We look for an effective electron mass of 0.87 mₑ, within 0.04 mₑ, among 11 crystals of space group Amm2. Each candidate is calculated separately. The method is PBE, the unnamed program.

Earlier calculations give the minimum direct gap of each candidate. The table below lists them.

```json
[
  {"candidate": "Ba4ZrHfTi2O12", "minimum direct gap (eV)": 2.420},
  {"candidate": "SrSc4PbO8", "minimum direct gap (eV)": 2.834},
  {"candidate": "TaNb2BiO10", "minimum direct gap (eV)": 1.261},
  {"candidate": "K5LiS6", "minimum direct gap (eV)": 1.714},
  {"candidate": "Al4SbAsP2", "minimum direct gap (eV)": 0.668},
  {"candidate": "GePN3", "minimum direct gap (eV)": 1.068},
  {"candidate": "MgZnGe4O10", "minimum direct gap (eV)": 1.881},
  {"candidate": "Sr2NbBiO6", "minimum direct gap (eV)": 3.397},
  {"candidate": "KLuTi2O6", "minimum direct gap (eV)": 2.904},
  {"candidate": "ZrGa2WO8", "minimum direct gap (eV)": 3.264},
  {"candidate": "CsLuTi2O6", "minimum direct gap (eV)": 3.315}
]
```

Earlier results hold a useful hint for crystals of space group Amm2. Those with a larger minimum direct gap tend to have a larger effective electron mass. So the minimum direct gap guides the search.

First we calculate MgZnGe4O10. Its effective electron mass is 0.25 mₑ.

This lies below the target. So we move to a larger minimum direct gap. ZrGa2WO8 has 3.264 eV and gives 0.96 mₑ.

Linear estimate puts the minimum direct gap at about 3.089 eV, so KLuTi2O6 (2.904 eV) is next. It gives 1.81 mₑ.

This goes against our guide. The result for KLuTi2O6 is further from the target. Clearly the minimum direct gap does not decide everything. The search goes on. Since the result lies above the target, we turn to a crystal with a smaller minimum direct gap. This is Ba4ZrHfTi2O12, at 2.420 eV, and it gives 0.78 mₑ.

This is too low. So we pick a crystal with a larger minimum direct gap: SrSc4PbO8, with 2.834 eV. It gives 0.89 mₑ.

This is the crystal we want. It took five runs to find it.